There are 12 crystals that contain lanthanum. We need one with a formation energy of −0.79 eV/atom within 0.10 eV/atom. Each candidate is run separately with PBEsol in Quantum ESPRESSO 7.5. Earlier calculations give the volume per atom of each candidate:

| candidate | structure | volume per atom (Å³) |
|---|---|---|
| La2S2O | Pnma | 22.3 |
| KLaTi2O6 | I-42m | 11.7 |
| LaAlO3 | C2/m | 14.1 |
| La2ZnNiSb4 | P-4m2 | 24.0 |
| LaYTaNbO8 | P2 | 12.8 |
| LaYTe3 | P3m1 | 33.7 |
| LaTaZn2N4 | I-4m2 | 12.9 |
| LaY3 | Cu3Au type | 31.9 |
| LaInPt | P-62m | 23.2 |
| LaAlAu2O4 | C2/m | 14.8 |
| La2Ta2O9 | C2/m | 14.7 |
| LiLaSnP2 | Pmmm | 20.4 |

Earlier results for crystals that contain lanthanum show that a larger volume per atom mostly goes with a higher formation energy. This guides the choice.

1. LaYTaNbO8 is calculated first and gives −3.28 eV/atom.
2. Below target. Next candidate: La2ZnNiSb4, whose volume per atom is larger at 24.0 Å³. Result: −0.75 eV/atom.

That matches the target of −0.79 eV/atom. This is the crystal sought.